The question is at which biaxial strain in the (001) plane the band gap of HfTiO4 (C2/m) equals 3.60 eV, to within 0.02 eV. It is answered by r2SCAN calculations carried out in the unnamed plane-wave code. Prior to these calculations, all structures were relaxed with PBEsol. Runs are available only at the following settings: 0, +1.5, +3 and +4.5 %.

The initial calculation at 0 % yields 3.83 eV. The first run used a setting at one end of the available range and gave a value above the target. Only settings on one side remain. The next run uses +1.5 % and gives 3.72 eV. The last two results, joined by a straight line, put the target near +3.1 %. The run is made at +3 %, the closest available setting, and gives 3.60 eV. This value lies within the tolerance around the target of 3.60 eV, so the search stops here.